Screening crystals of space group Fmmm for a crystal with a given net spin moment per atom

The task is to find, among 8 crystals of space group Fmmm, one whose net spin moment per atom is 1.83 μB, within 0.07 μB. Candidates are calculated one after another with LDA in SIESTA. These calculations start from structures that had already been relaxed with PBEsol.

From earlier calculations, the density of states near the Fermi level of each candidate is already known:

| candidate | DOS within 0.2 eV of the Fermi level (states/eV per atom) |
|---|---|
| Fe4Pd | 0.973 |
| CoNiB | 0.822 |
| Fe2Co | 0.950 |
| FeNiB | 0.918 |
| Fe4Co | 1.101 |
| FeCoB | 0.912 |
| Fe3Co2 | 1.321 |
| MnFe2 | 1.208 |

Earlier results for crystals of space group Fmmm point to a trend. A higher density of states near the Fermi level mostly comes with a larger net spin moment per atom, so we pick candidates accordingly.

The calculation for FeNiB, our first candidate, gives a net spin moment per atom of 0.49 μB. That's too low, so next is a crystal with a higher density of states near the Fermi level: MnFe2, at 1.208 states/eV per atom. It gives 1.61 μB. A linear estimate based on the last two results gives a density of states near the Fermi level of about 1.265 states/eV per atom. The closest remaining candidate, Fe3Co2 with 1.321 states/eV per atom, gives 2.06 μB. The search comes up empty this time. Every result so far, together with the rule we followed, points to a density of states near the Fermi level between 1.208 states/eV per atom and 1.321 states/eV per atom for the wanted crystal. Yet no untried candidate has a value in that window. MnFe2 came closest, with 1.61 μB.